### Searching crystals that contain zirconium for a wanted formation energy

The goal here is to find, among 10 crystals that contain zirconium, one with a formation energy of -0.636 eV/atom, within 0.100 eV/atom. Candidates were calculated one after another with PBE in VASP 6.6.1. The table lists the mean nearest-neighbour distance of the candidates, as obtained in earlier calculations.

| candidate | mean nearest-neighbour distance (Å) |
|---|---|
| ZrSiO4 (I-4m2) | 1.8454 |
| Zr2TiTaSi4 (Pmm2) | 2.6378 |
| Zr3Mn8Al (P3m1) | 2.5287 |
| ZrTiSiSnO8 (P-1) | 1.8970 |
| Zr2TiNbSi8 (Pmm2) | 2.5518 |
| Zr3Hf2Se10 (R-3m) | 2.6842 |
| ZrHfO4 (P2_1) | 2.0882 |
| ZrNb3C4 (R-3m) | 2.2588 |
| Li2ZrAlBO6 (R3m) | 1.7309 |
| ZrHfRuN3 (P-3m1) | 2.2004 |

For crystals that contain zirconium, previous calculations suggest a simple rule: where the mean nearest-neighbour distance is larger, the formation energy is mostly higher. The next candidate is picked accordingly.

A first calculation for Li2ZrAlBO6 yields a formation energy of -2.491 eV/atom.

That is too low, so a crystal with a larger mean nearest-neighbour distance comes next: ZrNb3C4, with a mean nearest-neighbour distance of 2.2588 Å. It gives -0.706 eV/atom.

This crystal meets the target of -0.636 eV/atom and is the one we wanted. The search took two runs.